# Finding a crystal with a given maximum zone-centre phonon frequency without LO shift among crystals of space group Pm-3m

We searched 14 crystals of space group Pm-3m for one with a maximum zone-centre phonon frequency without LO shift of 251.8 cm⁻¹, within 20.0 cm⁻¹. Each candidate was calculated in turn with PBEsol in VASP.

The table below lists the volume per atom of each candidate from earlier calculations.

```
candidate  volume per atom (Å³)
Sr3NCl3                  26.027
Ti3CdC                   14.733
Ca3PbO                   22.175
Sc3InN                   17.269
Cr3InN                   11.607
Ca3TeC                   24.390
Ca3BiP                   30.729
Ba4Te3Se                 40.286
Ca3ZnO4                  12.709
Li3BrO                   12.210
Ca3TlN                   23.246
PrB6                      9.848
Na3AuO                   18.817
Hf4CN3                   11.535
```

Earlier results for crystals of space group Pm-3m show that those with a larger volume per atom mostly have a lower maximum zone-centre phonon frequency without LO shift. We used this to guide the choice.

The first calculation, for Ca3TlN, gives 282.7 cm⁻¹. To lower the result, we chose Ca3TeC, whose volume per atom is larger (24.390 Å³). This gives 355.9 cm⁻¹. The result for Ca3TeC moved away from the target, against the rule of thumb. The volume per atom is not all that counts. To lower the result, we chose Sr3NCl3, whose volume per atom is larger (26.027 Å³). This gives 240.1 cm⁻¹. Its value matches 251.8 cm⁻¹ within the tolerance, so this crystal is the one we looked for.